We looked for a crystal among 12 crystals of space group R3m that contain arsenic whose density of states near the Fermi level is 0.40 states/eV per atom, within 0.01 states/eV per atom, calculating one candidate at a time using LAK in VASP. The geometries used here come from an earlier relaxation with PBE, not with the method that produced the tabulated values.

Below are the candidates with their mean atomic mass, a property known in advance.

| candidate | mean atomic mass (u) |
|---|---|
| Al2Ga2As3N | 54.02 |
| In4As2PN | 81.76 |
| GaInAsN | 68.37 |
| In4As3N | 87.26 |
| GaInSbAs | 95.31 |
| Ga4As3N | 64.71 |
| Ga2Sb3AsP4 | 70.35 |
| SnPbBiAs | 152.45 |
| AlInB2As4 | 57.89 |
| Ga5As4N | 66.23 |
| GaIn4As3N2 | 78.18 |
| Mn2NiAuAs2 | 85.90 |

Among crystals of space group R3m that contain arsenic, a higher mean atomic mass has mostly gone with a higher density of states near the Fermi level in earlier results, and the search uses this.

A first calculation for Ga4As3N yields a density of states near the Fermi level of 0.06 states/eV per atom.

The result lies below the target. We therefore moved to a higher mean atomic mass and tried SnPbBiAs (152.45 u), which gives 0.40 states/eV per atom.

This crystal is the one we were looking for, so the search stops here.